The search concerns Ga4TeSeS2 (single layer): which strain along a shortest lattice vector under uniaxial stress gives a minimum direct gap of 1.528 eV, within 0.005 eV? It is carried out with PBEsol in GPAW 26.7.0. Only the settings -1.5, -0.75, 0, +0.75 and +1.5 % can be used for runs.

First, 0 % is tried, giving 1.507 eV.

The result falls short of the target. To learn the direction, a second run is made at -1.5 %. It gives 1.445 eV.

A linear estimate from the last two runs puts the target near +0.51 %. The closest setting available is +0.75 %, which gives 1.530 eV.

The target of 1.528 eV is met within the tolerance. The search is complete after three runs.